Goal: find the biaxial strain in the (001) plane at which NiPd2PtSi4 (Pm) has a density of 8.45 g/cm³, give or take 0.01 g/cm³. Method: PET-OMat-S in UPET. The settings we could run are -2.4, -1.6, -0.8 and 0 %. Nothing in between was computed.

At 0 % the result is 8.33 g/cm³. The value so far is too low. Since stretching a crystal usually lowers its density, the next run goes to −0.8 %, which gives 8.39 g/cm³. The last two runs, joined by a straight line, hit the target at roughly −1.60 %. −1.6 % is the nearest setting I can use, and it gives 8.45 g/cm³. This one is inside the tolerance, and the search ends with three runs.